## Which biaxial strain in the (001) plane gives Si2SnO6 (C222) the wanted volume per atom

I want to know at which biaxial strain in the (001) plane the volume per atom of Si2SnO6 (C222) reaches 16.41 Å³, within 0.02 Å³. I answer this with PBEsol calculations in VASP. The available runs cover -1.6, -0.8, 0, +0.8 and +1.6 % and nothing in between.

The first run, at 0 %, gives 16.26 Å³.

With the value too low, I used what is known from physics: stretching a crystal usually gives it more volume. That pointed me to +1.6 %, and the run gave 16.42 Å³.

That is close enough, so no further runs were needed.

By interpolation between runs, the value would be exactly 16.41 Å³ at about +1.500 %.